### Search of crystals of space group Cm that contain oxygen for a set value of effective electron mass

This section records a search among 10 crystals of space group Cm that contain oxygen for one with an effective electron mass of 0.60 mₑ, with a tolerance of 0.07 mₑ. Candidates are calculated one after another with PBE using CP2K 2026.2.

Earlier calculations provide the minimum direct gap of every candidate, as listed in the following table.

```
candidate   minimum direct gap (eV)
Ge4SN4O                       2.249
Al2WSnO8                      1.974
Sc2SiSnO7                     3.924
Al2Ga2GeO8                    2.657
Zn3SnO4                       1.453
Al3GaO6                       3.096
MgZrTa2O8                     3.330
Al3InO6                       1.480
Sc2HfSiO7                     4.542
ZrTa2CdO8                     3.350
```

Earlier results for crystals of space group Cm that contain oxygen show that those with a larger minimum direct gap mostly have a larger effective electron mass. This trend, which holds for crystals of space group Cm that contain oxygen, guides the choice of candidates. The first calculation, for Al2WSnO8, yields 2.15 mₑ. Since the result exceeds the target, Zn3SnO4 is chosen next for its smaller minimum direct gap of 1.453 eV. Its value is 0.60 mₑ. This is the crystal sought, as its value is close enough to 0.60 mₑ.